Using PET-OMat-S in UPET, we looked for the biaxial strain in the (001) plane at which the minimum optical phonon frequency of B2PN (P-4m2) equals 392.21 cm⁻¹ to within 0.40 cm⁻¹. The calculations can only be carried out at -2.4, -1.6, -0.8 and 0 %, so the answer has to come from among these settings.

At 0 %, the first calculation yields 399.25 cm⁻¹. The first run used the setting at the very end of the range, and its result came out too high. That leaves only the settings on one side of it, so the next run used -0.8 %, which gave 394.51 cm⁻¹.

The change was in the right direction but not large enough, so the next run at -2.4 % goes further and gives 391.17 cm⁻¹. From a straight line through the previous two points, the target should lie at roughly -1.90 %. Running at the nearest setting, -1.6 %, gives 393.04 cm⁻¹. Between the neighbouring settings -2.4 % and -1.6 % the result passes the target of 392.21 cm⁻¹, yet neither of them lands within the tolerance. The closest we can get is -1.6 %, which gives 393.04 cm⁻¹. A linear estimate between the two places the target at about -1.96 %.